## Effective hole mass of WMoS4 (Cm) as a function of biaxial strain in the (100) plane

The aim here is to find the biaxial strain in the (100) plane at which WMoS4 (Cm) has an effective hole mass of 0.72 mₑ, give or take 0.01 mₑ. Each run uses PBE+D3(BJ) in VASP. Runs can be done only at -3.6, -2.4, -1.2 and 0 %, and at no other settings.

At 0 %, the first result is 0.66 mₑ. Run one used an extreme setting, and its value was too low. That leaves settings on one side only, and -2.4 % comes next, giving 0.80 mₑ. By a linear estimate from the last two points, the target sits at about -1.0 %. The run at -1.2 %, the closest available, gives 0.72 mₑ. Close enough to 0.72 mₑ, so no further runs are needed.